Among 15 crystals of three elements, we look for one whose minimum direct gap equals 4.632 eV to within 0.100 eV. The minimum direct gap is calculated with PBEsol in VASP 6.6.1, one candidate after another. Earlier calculations provide the formation energy for each of the candidates, and we collect these values in the table that follows.

| candidate | formation energy (eV/atom) |
|---|---|
| LiAlO2 (P3m1) | -2.544 |
| PbTiO3 (P2_1/m) | -2.390 |
| SnCS4 (C2/m) | 0.103 |
| HfSnO3 (cubic perovskite) | -2.526 |
| Mg3CdS4 (Amm2) | -1.188 |
| Ta2CdO6 (C2/m) | -2.526 |
| LaSc3N4 (P-43m) | -1.555 |
| LuGaO3 (R-3c) | -2.705 |
| ScInN2 (I-42d) | -0.865 |
| ZrSi3O8 (C222) | -2.794 |
| YAlS3 (R-3c) | -1.488 |
| GaCuTe2 (I-42d) | -0.239 |
| NbInO4 (P2/c) | -2.354 |
| YIn2N3 (Immm) | -0.540 |
| Ag8SO3 (P-42m) | -0.056 |

For crystals of three elements, earlier results suggest that the formation energy and the minimum direct gap tend to move in opposite directions: a higher formation energy mostly comes with a smaller minimum direct gap. This helps us choose among the candidates.

For the first candidate, LiAlO2, the minimum direct gap comes to 2.030 eV.

As the last result is too low, we pick ZrSi3O8, whose formation energy of -2.794 eV/atom is lower, and find 4.615 eV.

The result lies close enough to the target of 4.632 eV, and this crystal is therefore the one sought.